Here is the search for a minimum direct gap of 1.44 eV, within 0.05 eV, among 11 crystals that contain molybdenum. The minimum direct gap was calculated for one candidate at a time, with PBE0@PBE in GPAW. These calculations start from structures relaxed earlier with PBEsol. We already have the mean atomic mass for all of them, as listed here.

```
candidate  structure  mean atomic mass (u)
CaMoS4        I4_1/a                 44.04
ZrMoO5            Pm                 38.17
W2MoO9          Cmmm                 50.64
W3MoO12           P4                 52.47
W3MoSe12          P4                 99.70
MgMoN2      P6_3/mmc                 37.07
W3MoS12           P4                 64.51
HfMoO5        Pmn2_1                 50.63
WMoO6           Cmm2                 46.97
CaMoO4        I4_1/a                 33.34
WMoO6         P6/mmm                 46.97
```

Within crystals that contain molybdenum, earlier results point to a smaller minimum direct gap for those with a higher mean atomic mass in most cases, so I used that as a guide. First up was CaMoS4, at 2.09 eV. Since the result is above the target, I picked W3MoO12, whose mean atomic mass is higher, at 52.47 u. It came out at 2.98 eV. The result for W3MoO12 moved away from the target, against the rule of thumb, so the mean atomic mass is clearly not all that counts. Being above the target, this pointed towards a higher mean atomic mass, so I took W3MoS12 next, with a mean atomic mass of 64.51 u, and got 2.08 eV. Too high, so I moved to a crystal with a higher mean atomic mass, namely W3MoSe12 (99.70 u), which gave 1.43 eV. This crystal fits the target, so no further candidates needed checking.